Dependence of the Fermi velocity of CoCu (WC type) on biaxial strain in the (10-10) plane

This section determines the biaxial strain in the (10-10) plane for which the Fermi velocity of CoCu (WC type) is 5.346 ×10⁵ m/s within 0.006 ×10⁵ m/s. All runs use r2SCAN in VASP 6.6.1. The geometries were taken from earlier relaxations with PBEsol. Runs are available at 0, +0.75, +1.5 and +2.25 % and at no intermediate or further settings.

Starting at +0.75 %, the calculated value is 5.310 ×10⁵ m/s. Because the value is too low and one point does not give the direction, the next run is at 0 %. The result is 5.256 ×10⁵ m/s. Drawing a straight line through the last two points puts the target near +1.25 %. The run at +1.5 %, the nearest available setting, gives 5.348 ×10⁵ m/s. Since this is close enough to 5.346 ×10⁵ m/s, the search is complete.